We look for a crystal among 12 crystals that contain antimony whose volume per atom is 17.832 Å³, to within 0.400 Å³. Each candidate is calculated in turn with PET-MAD-S 1.6+D3(BJ), using UPET. For all candidates, the mean atomic mass is known in advance. The values are as follows.

```
candidate         mean atomic mass (u)
Ga2In2Sb3P (C2)                     96
GaIn5Sb4P2 (Cm)                     99
InSbI6 (R3)                        125
In3SbP2 (Imm2)                      88
Al5GaSb6 (Pm)                       78
BiSbTeSe2 (P2/m)                   123
Al4SbAs2P (Pmm2)                    51
Al6Sb3As2P (Cm)                     59
Al2InSb3 (I-4m2)                    89
AlGa4Sb3AsP (P1)                    78
InSb (wurtzite)                    118
KLiSb2F12 (R-3m)                    32
```

In earlier results for crystals that contain antimony, crystals with a higher mean atomic mass were mostly found to have a larger volume per atom. This is taken into account when selecting the next candidate.

1. For GaIn5Sb4P2, the first crystal calculated, the result is 30.169 Å³.
2. Since the value is too high, the next candidate is KLiSb2F12, with a lower mean atomic mass of 32 u. Its result is 17.920 Å³.

The search is complete after two runs, with this crystal as the result.